## Tuning the band gap of Sn2SeS3 (P3m1) by pressure

At which pressure does the band gap of Sn2SeS3 (P3m1) reach 0.55 eV, within 0.01 eV? We answered this with calculations using PBE+D3(BJ) in VASP. The available runs are restricted to 0, 1, 2 and 4 GPa, and intermediate settings were not computed.

At 0 GPa, the starting point, the result is 0.61 eV.

With the first run at an extreme setting giving too high a value, there was only one way to go, and 2 GPa was run next, giving 0.55 eV.

This lies within the tolerance around the target of 0.55 eV, so the search ends after two runs.